Finding the pressure at which ZrIn2PbO6 (R32) reaches the wanted lattice parameter c

For ZrIn2PbO6 (R32), the aim is to find the pressure at which the lattice parameter c becomes 13.9993 Å, within 0.0200 Å. This was done with PBE, using GPAW. I should say that runs are possible at 0, 1.5, 3 and 4.5 GPa and at nothing in between.

Starting at 4.5 GPa, the result was 13.8971 Å. Up to now the value is too low. It is known that pressure usually shortens the lattice parameters. Following that, the search moves on to 3 GPa, where the result is 13.9957 Å. That meets the target within the tolerance, so there was no need to go further. In all, the search used two runs.